**Finding a crystal of the right minimum direct gap among crystals of three elements**

Using RPBE in VASP 6.6.1, we calculate the minimum direct gap of 12 crystals of three elements one at a time until one reaches 3.560 eV, within 0.100 eV. All structures had been relaxed with PBEsol before the properties were calculated with a different method. Each candidate's mean atomic mass is known already. These values are listed below.

| candidate | structure | mean atomic mass (u) |
|---|---|---|
| GaBAs2 | R3m | 57.59 |
| Sc5GaN6 | C2/m | 31.55 |
| Na2PtH6 | Fm-3m | 27.46 |
| TaSbO5 | I4mm | 54.67 |
| LiNbO3 | R3c | 29.57 |
| WMoO6 | P4cc | 46.97 |
| CuAgBr2 | R3m | 82.81 |
| SnSiO4 | F-43m | 35.13 |
| Si2Sb2O7 | Fd-3m | 37.43 |
| CaInAs | P3m1 | 76.61 |
| Hf2Sb2O7 | Fd-3m | 64.77 |
| Ge2N2O | Cmc2_1 | 37.85 |

Among crystals of three elements, a higher mean atomic mass has mostly gone together with a smaller minimum direct gap in earlier results. This trend, which we apply only within crystals of three elements, guides our choice.

We start with Sc5GaN6 and obtain a minimum direct gap of 0.838 eV.

That is too low, so the next candidate should have a lower mean atomic mass: Na2PtH6, with 27.46 u, which gives 4.472 eV.

On a straight line through the last two points, the target corresponds to a mean atomic mass of about 28.49 u. We therefore take LiNbO3, whose mean atomic mass of 29.57 u is the closest left, and obtain 3.502 eV.

This crystal satisfies the target of 3.560 eV, which ends the search.